**Search over shear strain between [010] and [100] for a set band gap of Sc2AlInN4 (C2/m)**

The band gap of Sc2AlInN4 (C2/m) should come to 1.588 eV (tolerance 0.006 eV). The shear strain between [010] and [100] is varied, and each setting is calculated with PBE in Quantum ESPRESSO. Runs can be done only at 0, +2.25, +4.5 and +6.75 %.

At 0 % the result is 1.631 eV.
Too high on the first run, which already used an extreme setting. The remaining choices all lie on one side. Trying +4.5 %: 1.544 eV.
On a linear estimate the target lies at about +2.2 %. The closest setting that can be run is +2.25 %: 1.588 eV.
Target reached, and the search ends after three runs.